Which of 14 crystals of space group P4/nmm that contain germanium has a formation energy of -0.37 eV/atom, within 0.08 eV/atom? We calculate formation energy for one candidate at a time, at the r2SCAN level with GPAW.

For each candidate, the mean nearest-neighbour distance from earlier calculations is shown below.

| candidate | mean nearest-neighbour distance (Å) |
|---|---|
| TaPdGe | 2.62 |
| VPdGe | 2.58 |
| ZrAgGe2 | 2.76 |
| CoSiGe | 2.35 |
| CaBe2Ge2 | 2.49 |
| LiBe2Ge2 | 2.39 |
| NaBe2Ge2 | 2.47 |
| Mg4SiGe | 2.75 |
| BaScGeF | 2.71 |
| Be2CdGe2 | 2.47 |
| BaAlGeF | 2.63 |
| Cu2Ge | 2.47 |
| NaAlGe | 2.78 |
| ZrCuGe2 | 2.60 |

Earlier results for crystals of space group P4/nmm that contain germanium indicate that those with a larger mean nearest-neighbour distance mostly have a lower formation energy, which is used to guide the search.

Starting with ZrCuGe2 yields -0.52 eV/atom. Since the value is too low, CaBe2Ge2 is tried next, having a smaller mean nearest-neighbour distance of 2.49 Å. It yields -0.30 eV/atom. CaBe2Ge2 meets the target with -0.30 eV/atom, after two runs.